Finding a crystal with a set volume per atom among crystals that contain lanthanum

The question in this part is which of 9 crystals that contain lanthanum has a volume per atom of 28.1 Å³, within 0.3 Å³, where the volume per atom is calculated for one candidate at a time with PBE+D3 in GPAW 26.7.0.

Each candidate is listed below together with its mean atomic mass, which was known in advance.

| candidate | mean atomic mass (u) |
|---|---|
| LaP (rock salt) | 84.9 |
| LaMg3 (Fm-3m) | 53.0 |
| LaCl3 (Fm-3m) | 61.3 |
| LaIn3 (Cu3Au type) | 120.8 |
| LaTl3 (Cu3Au type) | 188.0 |
| LaBi3 (Cu3Au type) | 191.5 |
| LaPb3 (Cu3Au type) | 190.1 |
| LaSn3 (Cu3Au type) | 123.8 |
| LaH3 (Fm-3m) | 35.5 |

Earlier results for crystals that contain lanthanum show that those with a higher mean atomic mass mostly also have a larger volume per atom, and this trend was used to guide the choice of candidates.

The first calculation was done for LaH3, and the result is 10.5 Å³. Since the result is too low, I chose a crystal with a higher mean atomic mass next, namely LaBi3 (191.5 u), and it gives 30.5 Å³. A straight line through the last two results puts the target at a mean atomic mass of about 172.8 u. Of the remaining candidates, LaTl3 comes closest with 188.0 u, and it gives 28.1 Å³. Since this result lies within the tolerance, this crystal is the one being looked for, and the search was complete after three runs.